## Data for crystals that contain magnesium: locating a given band gap

The aim is to find which of 8 crystals that contain magnesium has a band gap of 2.91 eV, to within 0.10 eV. The band gap is calculated with PBE in VASP 6.6.1, one candidate at a time. Earlier calculations provide the formation energy of every candidate, as listed in the following table.

```
candidate     structure  formation energy (eV/atom)
MgZnSiGeN4           P1                       -0.68
MgAg3              Imm2                       -0.13
Mg2HfGeO6            Cc                       -2.54
MgScHfIn5O12         C2                       -2.06
Mg2Al2GaInO8         Pm                       -2.44
MgZnGe2O4          Cmmm                       -1.23
MgCdNi4O8         I-4m2                       -1.08
Mg3Zn4Se5S2         R3m                       -0.96
```

For crystals that contain magnesium, previous results indicate that the formation energy and the band gap tend to move in opposite directions, a higher formation energy mostly accompanying a smaller band gap. The next candidate is chosen with this in mind.

The first calculation, for MgZnGe2O4, yields 0.00 eV. The value is too low. A crystal with a lower formation energy is taken next, Mg2HfGeO6 (-2.54 eV/atom), and gives 3.11 eV. A linear estimate from the last two results places the target at a formation energy of about -2.46 eV/atom. The nearest remaining candidate is Mg2Al2GaInO8, at -2.44 eV/atom, which yields 2.63 eV. Summary of the unsuccessful search: according to the rule used and the results to date, the required formation energy lies between -2.54 eV/atom and -2.44 eV/atom. No candidate left untried falls in that range. Closest value: 3.11 eV, obtained for Mg2HfGeO6.